Search for a target surface energy among films with (0001) faces that contain oxygen

Calculations with PBE in VASP, made for one candidate at a time, are used to identify which of 12 films with (0001) faces that contain oxygen has a surface energy of 0.694 J/m², within 0.050 J/m². The following table lists the mean nearest-neighbour distance of each candidate, known from earlier calculations.

```
candidate      crystal structure    film  mean nearest-neighbour distance (Å)
MgO(0001)               P6_3/mmc  12.7 Å                                 2.03
Eu2O3(0001)                P-3m1   6.0 Å                                 2.34
SiO2(0001)                P3_221   5.5 Å                                 1.58
TiNiO3(0001)                 R-3  18.4 Å                                 1.90
ZnSnO3(0001)                 R-3  19.1 Å                                 2.03
InCu3O2(0001)               R-3m  13.1 Å                                 1.96
GaInO3(0001)                 R-3  14.3 Å                                 2.01
TiCoO3(0001)                 R-3  14.0 Å                                 1.91
Ti2O3(0001)                 R-3c   9.3 Å                                 1.95
AlGaO3(0001)                 R-3   4.5 Å                                 1.82
MgSnO3(0001)                 R-3  19.0 Å                                 2.04
Gd2O3(0001)                P-3m1  11.9 Å                                 2.33
```

Earlier results for films with (0001) faces that contain oxygen show that those with a larger mean nearest-neighbour distance mostly have a lower surface energy, and this guides the choice.

First in line is Eu2O3(0001). Its calculated surface energy is 0.631 J/m². The value is below the target. Moving to a smaller mean nearest-neighbour distance, the search turns to Gd2O3(0001) (2.33 Å), which gives 0.708 J/m². The result matches the target of 0.694 J/m² within the tolerance, so this is the crystal that was looked for.